## Screening crystals of space group R3m for a target elastic constant C44

The question is which of 9 crystals of space group R3m has an elastic constant C44 of 37.76 GPa, within 2.00 GPa. The elastic constant C44 is calculated for one candidate at a time, with MACE-MPA-0 in MACE 0.3.16. The table below gives the volume per atom for each candidate. These values come from earlier calculations.

\begin{tabular}{lr}
\hline
candidate & volume per atom (Å³) \\
\hline
NaCu3SO & 18.798 \\
Ge3Sn2Te4Se & 29.468 \\
ZnHgS2 & 23.507 \\
Al3GaInN5 & 11.802 \\
In3B2As3P2 & 21.978 \\
In2Cd3O6 & 15.622 \\
GeSe & 23.513 \\
Mn2Fe2Co2PdPt & 13.264 \\
LiGaS2 & 18.141 \\
\hline
\end{tabular}

Among crystals of space group R3m, a larger volume per atom mostly goes with a lower elastic constant C44. Earlier results show this. We use it to choose the next candidate.

The first crystal tried is In3B2As3P2. The result is 15.13 GPa. Since the result is too low, the next candidate has a smaller volume per atom. It is In2Cd3O6, whose volume per atom is 15.622 Å³. The calculation gives 23.72 GPa. The value lies below the target. So the next candidate should have a smaller volume per atom. We take Al3GaInN5, whose volume per atom is 11.802 Å³. The result is 74.85 GPa. A straight line through the last two results puts the target at a volume per atom of about 14.573 Å³. Among the remaining candidates, Mn2Fe2Co2PdPt comes nearest, at 13.264 Å³. It gives 51.08 GPa. The search ends here without a match. The results so far, together with the rule that guided the search, place the wanted volume per atom between 13.264 Å³ and 15.622 Å³. None of the untried candidates has a volume per atom in that range. The closest result was that of Mn2Fe2Co2PdPt, at 51.08 GPa.